Solving for biaxial strain in the (111) plane at a prescribed volume per atom of Ca2HgSb (Heusler)

For Ca2HgSb (Heusler), which biaxial strain in the (111) plane gives a volume per atom of 29.4 Å³ within 0.1 Å³? Calculations with PET-OMat-S in UPET 0.3.1 decide. Given: calculations can be carried out at 0, +1, +2 and +3 % and at no intermediate or further setting.

First run, at 0 %: 28.2 Å³. Result so far: too low. Known relation: stretching a crystal usually gives it more volume. Next setting accordingly: +1 %. Value: 28.6 Å³.

Estimate (straight line, last two runs): +3.0 %. Available setting closest to it: +3 %, with 29.4 Å³. This is within the tolerance, and the search ends.